Which pressure yields a minimum direct gap of 1.877 eV (within 0.010 eV) for ZnCd3S4 (P-43m)? We answer with r2SCAN calculations in GPAW. The set of possible settings consists of 0, 1.5, 3, 4.5 and 6 GPa and nothing in between.

The search begins at 3 GPa, which gives 1.835 eV. Since the value is too low and the direction unknown, we add a run at 6 GPa. It returns 1.927 eV. A linear estimate puts the target at about 4.4 GPa. The closest available setting is 4.5 GPa, which yields 1.883 eV. This matches the target 1.877 eV within the tolerance, so no further run is needed. The search uses three runs.